Which of 12 crystals of space group I4/mmm that contain nitrogen reaches an elastic constant C44 of 119 GPa, within 3 GPa, is settled by calculation. With PET-OMat-S in UPET, the candidates are treated one at a time.

For each candidate, the formation energy is already known from previous calculations, and the table below gathers them.

```
candidate,formation energy (eV/atom)
HfCr2N3,-0.89
Y2GaN3,-1.08
Cr4N3,-0.41
Zr2Hf2NbN5,-1.65
Ta3Nb4N7,-0.98
Ti3NbN4,-1.56
Hf2Cr3N5,-0.97
TiNb2N3,-1.21
HfTi6N7,-1.77
Hf4CN3,-1.65
ZrCr2N3,-0.85
Ca2PbN2,-0.43
```

The choice is guided by what earlier results show for crystals of space group I4/mmm that contain nitrogen: a higher formation energy usually comes with a lower elastic constant C44. For HfTi6N7, the first candidate, the calculation gives an elastic constant C44 of 128 GPa. Too high. Following the rule of thumb, we choose Hf4CN3, whose formation energy of -1.65 eV/atom is higher, and find 131 GPa. With Hf4CN3 the value moved the wrong way. The formation energy guides the search, but it does not decide everything, and we carry on. Since the value is too high, the next candidate is Ti3NbN4, with a higher formation energy of -1.56 eV/atom. Its result is 120 GPa. The result meets the target of 119 GPa within the tolerance, and this crystal is the one sought.